Task: tune the pressure until AlRh (CsCl type) has a lattice parameter a of 2.992 Å, within 0.002 Å. All runs are PBE in CP2K 2026.2. The available settings are limited to 0, 2.5, 5, 7.5 and 10 GPa, and the answer must be sought among these.

First run at 5 GPa: 2.982 Å. The value so far is too low. Since pressure usually shortens the lattice parameters, the next run uses 0 GPa, which gives 3.006 Å. From a straight line through the two latest results, the target should be near 2.9 GPa. At 2.5 GPa, the closest option, the result is 2.993 Å. This falls within the tolerance of the target, and the search ends after three runs.